This search looks for the pressure at which the mean nearest-neighbour distance of Ge (diamond) equals 2.4137 Å, to within 0.0020 Å. All runs are done with PBEsol in VASP 6.6.1. Only 0, 1, 2 and 4 GPa are possible as settings for the runs.

The search starts at 0 GPa. The result is 2.4563 Å. The current result is too high, and pressure usually brings the atoms closer together. The search therefore continues with 1 GPa, which gives 2.4444 Å. Drawing a straight line through the last two results puts the target near 3.6 GPa. The next run is at 4 GPa, the nearest setting available, and gives 2.4136 Å. This result is close enough to the target, so no further run is needed.